The aim was to find the pressure at which the lattice parameter c of LiInPI (R3m) reached 20.1451 Å, within 0.0300 Å. This was answered with PBEsol calculations in VASP 6.6.1. Only the settings 0, 0.5, 1 and 2 GPa were available for the runs.

The search began at 0 GPa, which gave 20.4946 Å. So far the value had been too high. It is known that pressure usually shortens the lattice parameters. On that basis 0.5 GPa was chosen next, and it gave 20.3119 Å. The last two runs, joined by a straight line, met the target near 0.96 GPa. The next run used 1 GPa, as near as was available, and gave 20.1521 Å. The result fell within the tolerance, and no further runs were needed.